### A survey of crystals that contain oxygen for a chosen maximum atomic spin moment

We seek, among 14 crystals that contain oxygen, a crystal whose maximum atomic spin moment equals 2.901 μB to within 0.200 μB, calculating the maximum atomic spin moment of each candidate in turn with CP2K 2026.2 using PBE. All crystals were first relaxed at the PBEsol level, and these structures were then used throughout. Previous calculations have established the density of states near the Fermi level for each candidate, and the table that follows gathers these results.

| candidate | DOS within 0.2 eV of the Fermi level (states/eV per atom) |
|---|---|
| Mg2MnZnO4 (P4mm) | 0.06 |
| VWO5 (Amm2) | 0.31 |
| La2NiSnO6 (P4/mmm) | 0.10 |
| VAl2BiO6 (R3) | 0.51 |
| Sc2FeRuO6 (R3) | 0.49 |
| FeBO3 (R-3c) | 0.22 |
| SrFeTeO (Cmcm) | 0.47 |
| LuScMn2O6 (P-3m1) | 0.12 |
| Sr2FeRuO6 (P4/mmm) | 0.41 |
| La2TiNiO6 (P4/mmm) | 0.16 |
| V2AuBiO6 (Pmm2) | 0.36 |
| SrMnTeO (Cmcm) | 0.29 |
| BaCaRu2O6 (Pm) | 1.04 |
| TiNbO4 (P-4m2) | 0.96 |

The choice of candidates was guided by earlier results for crystals that contain oxygen, in which a higher density of states near the Fermi level is mostly accompanied by a smaller maximum atomic spin moment.

The first calculation, for LuScMn2O6, returns 3.880 μB. Too high a result leads next to SrMnTeO, whose density of states near the Fermi level of 0.29 states/eV per atom is higher, and the calculation gives 3.842 μB. Because the last value is too high, SrFeTeO is chosen next for its higher density of states near the Fermi level of 0.47 states/eV per atom, yielding 2.971 μB. This value matches the target of 2.901 μB within the tolerance, so this crystal is the one sought.